## Finding the pressure that gives TaNbS5 (Imma) the wanted volume per atom

Goal: find the pressure at which TaNbS5 (Imma) has a volume per atom of 24.67 Å³, give or take 0.03 Å³. Method: PET-OMat-S in UPET 0.3.1. The runs are limited to the following settings: 0, 0.5, 1, 1.5 and 2 GPa.

Starting at 0 GPa gives 25.05 Å³. The value so far is too high. Since pressure lowers the volume per atom, the next run goes to 1 GPa, which gives 24.69 Å³. This one is inside the tolerance, and the search ends with two runs.